Using GPAW and HSE06@PBE, a series of runs was performed on LiZnPO4 (I-4) to locate the strain along [001] under uniaxial stress at which its minimum direct gap equals 7.07 eV within 0.01 eV. Before these calculations, all structures were relaxed with PBEsol. Calculations are available only at -2, -1, 0, +1 and +2 %.

The first run, at 0 %, gives 7.10 eV. As the value exceeds the target and the direction is not yet known, the next run is placed at −2 %. It gives 7.16 eV. From a linear estimate based on the last two runs, about +1.0 % is expected to give the target. The calculation is therefore run at +1 % and returns 7.07 eV. The search ends at +1 %, where the value of 7.07 eV meets the target. In total, three runs were needed.